Screening bismuth-doped crystals for a target change in volume per atom

Which of 13 bismuth-doped crystals has a change in volume per atom of 3.76 %, within 0.20 %? The change in volume per atom is calculated with SevenNet-0 in SevenNet, one candidate at a time.

The candidates and their distances to the site's neighbours, as obtained in earlier calculations:

<table>
<tr><th>candidate</th><th>crystal structure</th><th>defect</th><th>mean distance to neighbours (Å)</th></tr>
<tr><td>HfTiO4</td><td>I-4m2</td><td>Bi-doped, cell of 30 atoms</td><td>2.24</td></tr>
<tr><td>CdPb2SeS2</td><td>P3m1</td><td>Bi-doped, cell of 24 atoms</td><td>2.91</td></tr>
<tr><td>CaCu2O3</td><td>Pmmn</td><td>Bi-doped, cell of 48 atoms</td><td>2.27</td></tr>
<tr><td>Si3Ge2SnC2</td><td>P3m1</td><td>Bi-doped, cell of 32 atoms</td><td>2.50</td></tr>
<tr><td>In2S3</td><td>R-3c</td><td>Bi-doped, cell of 40 atoms</td><td>2.79</td></tr>
<tr><td>Ca3PbF8</td><td>P4/mmm</td><td>Bi-doped, cell of 48 atoms</td><td>2.40</td></tr>
<tr><td>SrTiO3</td><td>P4/mmm</td><td>Bi-doped, +1% biaxial strain in the (001) plane, cell of 30 atoms</td><td>2.78</td></tr>
<tr><td>SiO2</td><td>I-42d</td><td>Bi-doped, cell of 48 atoms</td><td>2.15</td></tr>
<tr><td>Sc2ZnSnO6</td><td>R3</td><td>Bi-doped, cell of 40 atoms</td><td>2.31</td></tr>
<tr><td>In2SnTe</td><td>I-42d</td><td>Bi-doped, cell of 32 atoms</td><td>2.95</td></tr>
<tr><td>Al4SbAs3</td><td>Pmm2</td><td>Bi-doped, cell of 32 atoms</td><td>2.73</td></tr>
<tr><td>SrNb2PbO6</td><td>P4/mmm</td><td>Bi-doped, cell of 40 atoms</td><td>3.05</td></tr>
<tr><td>Zr2TiN3</td><td>I4/mmm</td><td>Bi-doped, cell of 30 atoms</td><td>2.49</td></tr>
</table>

The distance to the site's neighbours serves as a guide here, since earlier results for bismuth-doped crystals show that a larger distance to the site's neighbours mostly comes with a smaller change in volume per atom. Starting with Bi-doped SrNb2PbO6, the change in volume per atom comes out at -0.21 %. Below the target. Next is Bi-doped Sc2ZnSnO6, whose distance to the site's neighbours is smaller at 2.31 Å, with a result of 1.82 %. Since that is too low, Bi-doped SiO2, with a smaller distance to the site's neighbours of 2.15 Å, is next. Result: 3.80 %. This crystal is the one sought, and the search ends here.